Which of 10 crystals that contain niobium has a density of states near the Fermi level of 0.810 states/eV per atom, within 0.040 states/eV per atom? Calculations with PBE in CP2K answer this, one candidate at a time. The volume per atom of each candidate is already known from earlier calculations and is listed in the following table.

| candidate | volume per atom (Å³) |
|---|---|
| RbNbF3 (cubic perovskite) | 16.84 |
| TiNb3 (P2/m) | 17.86 |
| TaNbSi2 (Immm) | 15.85 |
| NbVC2 (R-3m) | 10.13 |
| NbSn2BiO6 (P4/mmm) | 15.66 |
| ScNbSi4 (I4/mmm) | 17.59 |
| Nb4Se3 (R-3m) | 18.93 |
| TiNbCl6 (Fm-3m) | 28.33 |
| Nb3Al2Mo3 (R32) | 16.52 |
| YNb (Cm) | 24.71 |

Among crystals that contain niobium, a larger volume per atom has mostly gone together with a higher density of states near the Fermi level in earlier results. The search makes use of this tendency.

The search starts with TaNbSi2, and the result is 0.461 states/eV per atom. This is too low, so a crystal with a larger volume per atom comes next: Nb4Se3, whose volume per atom is 18.93 Å³. It gives 0.836 states/eV per atom. That agrees with 0.810 states/eV per atom within the tolerance, so this crystal is the one we were looking for.